### Search of crystals of two elements for a crystal of given minimum direct gap

Which of 9 crystals of two elements has a minimum direct gap of 5.981 eV, within 0.200 eV? I calculate the minimum direct gap one candidate at a time with HSEsol in VASP. The crystal structures were relaxed beforehand with PBE+D3(BJ).

The mean atomic mass is already known for each candidate, as listed below.

```
candidate	structure	mean atomic mass (u)
Bi2Se3	Pnma	131.0
GeF4	I4/mmm	29.7
CuCl	wurtzite	49.5
InTe	P6_3/mmc	121.2
ZrO2	CdI2 type	41.1
CdI2	CdI2 type	122.1
Bi2Se3	R-3m	131.0
Nb3Br8	R-3m	83.5
CdCl2	R-3m	61.1
```

Within crystals of two elements, earlier results link a higher mean atomic mass to a smaller minimum direct gap in most cases. I let this steer the search.

I start with CdCl2, which gives 4.870 eV. That is too low, so I turn to a crystal with a lower mean atomic mass: ZrO2, at 41.1 u. It gives 6.033 eV. That puts it within the tolerance of the target, so this is the crystal sought, found after two runs.